# Finding the shear strain between [001] and [110] at which NaNbO3 (P4mm) has the wanted minimum direct gap

We want to find the shear strain between [001] and [110] at which the minimum direct gap of NaNbO3 (P4mm) comes to 2.817 eV, to within 0.010 eV, using PBEsol calculations in SIESTA. We can run the calculation at 0, +1.8, +3.6 and +5.4 %, but not at settings between these values.

Our first calculation was done at 0 %. It gives 2.487 eV.

The first run already used the setting at the end of the range, and its value came out too low. Only settings on one side remain, so the next run used +3.6 %, which gave 2.776 eV.

Since the last step did not go far enough, the next setting is +5.4 %, further in the same direction, with a result of 2.812 eV.

The value is within the tolerance, and we stopped the search at this point, after three runs in total.